Using PBEsol in VASP 6.6.1, I searched for the share of Mg replaced by Cd that gives Mg3Zn5O8 (Pm) a lattice parameter c of 11.150 Å, within 0.050 Å. I can give results for 0, 33.3, 66.7 and 100 % only, since these are the settings at which runs are possible.

The first run, at 33.3 %, gives 10.859 Å.

Too low so far. Since a single run does not fix the direction, I run at 100 % as well and get 11.286 Å.

The last two runs, joined by a straight line, point to about 79 %. I take 66.7 % as the nearest setting and obtain 11.013 Å.

The closest result I obtained is 11.286 Å, for 100 %. It is not within the tolerance of the target. The neighbouring settings 66.7 % and 100 % bracket 11.150 Å, and a straight line between their results crosses it at about 83 %.